At which strain along [001] under uniaxial stress does the volume per atom of CaCdAsI (Pmm2) come to 37.882 Å³, within 0.010 Å³? Runs with PBE+D4 in CP2K 2026.2 were made to find out. The set of settings was fixed in advance at 0, +1, +2 and +3 %, so runs could be made at these values only.

The first run, at 0 %, gave 37.774 Å³. The result up to this point was too low, and stretching a crystal usually gives it more volume. The search therefore went on with +2 %, which gave 37.910 Å³. The target lay between the results at 0 % and +2 %, so the next run was made at +1 %, between the two. It gave 37.843 Å³. Neither +1 % nor +2 %, adjacent among the available settings, gave a result within the tolerance, although 37.882 Å³ lay between their results. Interpolating linearly between the two suggested about +1.6 %. The better result came from +2 %, with 37.910 Å³.